Thickness of a film with (110) faces needed for a given band gap in ZnO (P4_2/mnm)

Target for ZnO (P4_2/mnm): band gap of 0.98 eV, tolerance 0.04 eV. The setting varied is thickness of a film with (110) faces. Calculations use PBEsol in CP2K 2026.2. We can compute at 5.9, 9.8, 13.7 and 17.6 Å, and at no setting in between.

At 5.9 Å the result is 1.55 eV. Too high on the first run, which already used an extreme setting. The search can only continue on the opposite side. 9.8 Å gives 1.08 eV. The last step helped but fell short. Going on to 13.7 Å gives 0.95 eV. The target is met within tolerance after three runs. No further runs.

The table gives all runs described here, in chronological order.

\begin{tabular}{lr}
\hline
thickness (Å) & band gap (eV) \\
\hline
5.9 & 1.55 \\
9.8 & 1.08 \\
13.7 & 0.95 \\
\hline
\end{tabular}